## Tuning the density of In2TeC (R3m) by strain along [0001] under uniaxial stress

At what strain along [0001] under uniaxial stress would the density of In2TeC (R3m) reach 5.938 g/cm³, within 0.005 g/cm³? Calculations with PBE in VASP were used to find out. Only a fixed set of settings was available for the simulations: -0.75, 0, +0.75 and +1.5 %.

The initial run was made at 0 % and gave 5.967 g/cm³.

The value so far was too high. Since stretching a crystal usually lowers its density, the next run used +0.75 %, which gave 5.935 g/cm³.

This matched 5.938 g/cm³ closely enough, and the search was complete.

The runs, interpolated, placed exactly 5.938 g/cm³ near +0.680 %.